Finding a crystal with a given transverse speed of sound among crystals that contain aluminium

Calculations with PET-OMAD-S in UPET were run on 12 crystals that contain aluminium, one at a time, to find one whose transverse speed of sound reached 2.89 km/s within 0.08 km/s.

Listed below is the mean atomic mass of each candidate, known in advance.

```
candidate      structure  mean atomic mass (u)
AlIr           CsCl type                 109.6
Al2InAs2P          I-4m2                  58.3
Hf3AlN              Cmcm                 115.3
Al3BP4             P-43m                  27.0
Sc2AlInN4           P3m1                  36.0
TiNbAl6             Cmmm                  37.8
Al4GaIn3As2P6         Cm                  53.6
Al5InSb5As            Cm                  77.8
Ca2AlSb             Amm2                  57.2
YAl2In2N5          I-4m2                  44.3
TiAlIrRu           F-43m                  92.0
Al8RuOs3            Immm                  74.0
```

Earlier results for crystals that contain aluminium showed that those with a higher mean atomic mass mostly had a lower transverse speed of sound. This guided the choice of candidates. A first calculation on Al8RuOs3 gave a transverse speed of sound of 3.59 km/s. To bring the value down toward the target, a higher mean atomic mass was tried: TiAlIrRu, at 92.0 u, which gave 3.35 km/s. Too high, so a crystal with a higher mean atomic mass was taken next: AlIr (mean atomic mass 109.6 u). It gave 2.89 km/s. The value fell within the tolerance, so the search ended with this crystal.